Using AM05 in VASP 6.6.1, we will calculate the density of states near the Fermi level of 10 crystals that contain niobium one by one until we find one at 0.77 states/eV per atom, allowing a deviation of 0.02 states/eV per atom. Earlier calculations give the volume per atom of each candidate, listed in the table below.

```
candidate           volume per atom (Å³)
ScNbSi4 (I4/mmm)                    17.0
NbVCO (P3m1)                         9.8
YNbSi4 (I4/mmm)                     18.2
NbMo3 (Pm-3n)                       16.1
NbMo3 (Cmmm)                        15.7
TiNbAsC (P4/mmm)                    13.8
TaNbN2 (Pmm2)                       10.6
Nb2CS (P6_3/mmc)                    13.5
TiTaNb2 (P4mm)                      17.3
Ba2TiNbO6 (P4/mmm)                  13.2
```

For crystals that contain niobium, earlier results show a common pattern: when the volume per atom is larger, the density of states near the Fermi level is mostly higher as well. Let's use that to pick candidates.

As a first try, Nb2CS gives 0.41 states/eV per atom.

This is too low, so a crystal with a larger volume per atom is taken next: NbMo3 (Pm-3n), with 16.1 Å³. It gives 0.76 states/eV per atom.

This is the crystal we were looking for, so the search is finished.